Using PBEsol in SIESTA 5.4.2, the transverse speed of sound is calculated for candidates from 8 crystals of space group R-3m in turn until one lies within 0.09 km/s of 2.38 km/s. Known values of mean atomic mass for all candidates are listed here.

| candidate | mean atomic mass (u) |
|---|---|
| Li4IN | 28.11 |
| YPt3B | 136.99 |
| AlP | 28.98 |
| GaP | 50.35 |
| CdSnF4 | 51.19 |
| BP | 20.89 |
| InP | 72.90 |
| CdSnAs2 | 95.24 |

The candidates are crystals of space group R-3m. For such crystals of space group R-3m, earlier results link a higher mean atomic mass with a lower transverse speed of sound in most cases. The choice relies on this link.

The first candidate is YPt3B, with a transverse speed of sound of 1.65 km/s. The value falls short of the target, so the search moves to a lower mean atomic mass. CdSnAs2, at 95.24 u, gives 2.06 km/s. Fitting a straight line to the last two points gives a target mean atomic mass near 62.65 u. InP, with 72.90 u, is the nearest candidate left and gives 2.59 km/s. No remaining candidate has a mean atomic mass between 72.90 u and 95.24 u, which is where the results and the search rule place the wanted crystal. The search therefore ends without a match after three runs. Of the crystals computed, InP came closest, with 2.59 km/s.